At which biaxial strain in its plane does the band gap of BiSb3Se6 (single layer) come to 1.036 eV, within 0.010 eV? This is answered by HSE06@PBE calculations carried out in GPAW 26.7.0. The calculations were based on structures previously relaxed with PBEsol. The settings available for runs are limited to 0, +0.75, +1.5 and +2.25 %.

The first run, at +1.5 %, gives 0.887 eV. The value is too low. To find which way to go, a run at +0.75 % is made, giving 0.959 eV.

A linear estimate from the last two runs puts the target near -0.05 %. At 0 %, the closest setting available, 1.030 eV is obtained. With 1.030 eV at 0 %, the 1.036 eV target is reached after three runs.